Among 10 crystals of space group P-6m2 that contain sulfur, we look for a mean nearest-neighbour distance of 2.584 Å, within 0.006 Å, by computing one candidate at a time with r2SCAN+rVV10 in VASP. All candidates come with a known mean atomic mass, given in the following table.

| candidate | mean atomic mass (u) |
|---|---|
| Al2SeS | 41.2 |
| HgPbS2 | 118.0 |
| TaMoS4 | 67.5 |
| NbSnS4 | 56.6 |
| GaInS2 | 62.2 |
| WMoTe2S2 | 99.9 |
| NbWTe2S2 | 99.3 |
| ReWSe2S2 | 98.7 |
| In2SeS | 85.2 |
| VWSe2S2 | 76.1 |

The choice follows a trend from earlier results: among crystals of space group P-6m2 that contain sulfur, a higher mean atomic mass mostly comes with a larger mean nearest-neighbour distance.

1. The first candidate is TaMoS4, whose mean nearest-neighbour distance comes out at 2.438 Å.
2. The result lies below the target, which points to HgPbS2 with its higher mean atomic mass of 118.0 u. It yields 2.578 Å.

With this result inside the tolerance, the search identifies this crystal and concludes after two runs.